We look for a maximum atomic spin moment of 1.035 μB, within 0.020 μB, among 10 crystals that contain vanadium. Each candidate gets its own TPSS calculation in VASP. The crystal structures were relaxed beforehand with PBE. Below are the candidates with their density of states near the Fermi level, taken from earlier calculations.

| candidate | DOS within 0.2 eV of the Fermi level (states/eV per atom) |
|---|---|
| La2VCrO6 (P4/mmm) | 0.289 |
| V2SiN (P4/mmm) | 0.955 |
| VCo2Si (Heusler) | 0.711 |
| Hf2VN3 (I4/mmm) | 0.341 |
| VO2 (rutile) | 0.491 |
| TaVSe5 (I4mm) | 0.514 |
| V2AgSbO6 (R3) | 0.558 |
| Hf4VCN4 (R3m) | 0.460 |
| Zr2VRu3Si3 (Amm2) | 0.601 |
| ScV2IN2 (P-6m2) | 0.743 |

We rely on a trend seen in crystals that contain vanadium. There, the maximum atomic spin moment is mostly smaller when the density of states near the Fermi level is higher. The trend applies only to crystals that contain vanadium. The first candidate is Hf2VN3. Its maximum atomic spin moment comes out at 1.411 μB. Too high. Next comes VO2, whose density of states near the Fermi level is higher at 0.491 states/eV per atom. Its result is 1.048 μB. This is within the tolerance. The search is complete.